This memo covers a search through 12 crystals of space group Cmcm for a Debye temperature of 328.4 K, with a tolerance of 10.0 K. I run PET-OMat-S calculations in UPET on one candidate at a time. Earlier calculations give the volume per atom for each candidate, as follows.

```
candidate,volume per atom (Å³)
Ge3Pb,28.52
CoHSe2,16.78
ScRe2SiC,15.08
NaMgVO4,12.44
TaFeO4,13.47
Mo3B,13.24
Na2NiAs2,21.25
Hf3CN2,11.96
Si3Sn,23.70
Fe2Ni,11.45
K2AgBi,37.29
ScHf3N,18.53
```

Earlier results for crystals of space group Cmcm show that those with a larger volume per atom mostly have a lower Debye temperature. This relation guides the choice among the candidates.

First run: ScHf3N, giving 308.6 K.

Since the result is below the target, I picked a crystal with a smaller volume per atom: CoHSe2, at 16.78 Å³. It gives 270.7 K.

The result for CoHSe2 moved away from the target, against the rule of thumb, so volume per atom is not the only factor. I continue the search. Since the result is below the target, I picked a crystal with a smaller volume per atom: Mo3B, at 13.24 Å³. It gives 476.0 K.

A straight line through the last two results puts the target at a volume per atom of about 15.79 Å³. Of the remaining candidates, ScRe2SiC comes nearest (15.08 Å³), and it gives 326.9 K.

This is the crystal I was looking for, so the search ends here.